Finding the strain along [010] under uniaxial stress that gives HfSnO4 (Cmmm) the wanted volume per atom

Goal: find the strain along [010] under uniaxial stress at which HfSnO4 (Cmmm) has a volume per atom of 12.27 Å³, give or take 0.01 Å³. Method: PET-MAD-S 1.6 in UPET. The runs are limited to the following settings: -1.5, -1, -0.5 and 0 %.

Run 1 at 0 % comes out at 12.32 Å³. Stretching a crystal usually gives it more volume. Given that the value is too high, -1 % is the sensible next setting, and it gives 12.23 Å³. Drawing a straight line through the last two results puts the target near -0.56 %. I ran the nearest setting, -0.5 %, and got 12.28 Å³. Good enough. The search ends here, after three runs in total.

All runs described above are collected in the table below, in run order.

```
strain (%)	volume per atom (Å³)
0	12.32
-1	12.23
-0.5	12.28
```